Search over 13 crystals of four elements for a Young's modulus of 50.03 GPa within 9.00 GPa. Method: SevenNet-l3i5 in SevenNet, one candidate per run. Known volumes per atom of the candidates, from earlier calculations:

```
candidate           volume per atom (Å³)
NaZr2BiO6 (C2/m)                   17.12
HfWCN (P4/mmm)                     11.41
BaSrIr2O6 (P4/mmm)                 13.15
In3Ag2AuSn2 (Pm)                   24.65
Cd2SiSnP4 (I-4)                    23.95
YSc2In2N5 (Imm2)                   12.85
Zn2Fe3Co3C2 (P4mm)                 10.63
Zr3WMo2N6 (P3m1)                   11.33
Cs2HfI3Br3 (R3m)                   43.82
MgZn2CdTe4 (Cm)                    32.45
Al3Ga2Sb2P3 (R3m)                  24.08
LiGa2CuSe4 (I-4)                   23.19
TaNb2Ru2W (P4mm)                   16.49
```

Among crystals of four elements, a larger volume per atom has mostly gone with a lower Young's modulus in earlier results, and the choice follows this.

The first run, for YSc2In2N5, gives 228.75 GPa.

To come down, the search turns to a larger volume per atom: MgZn2CdTe4 (volume per atom 32.45 Å³) yields 41.05 GPa.

So this crystal is the one sought.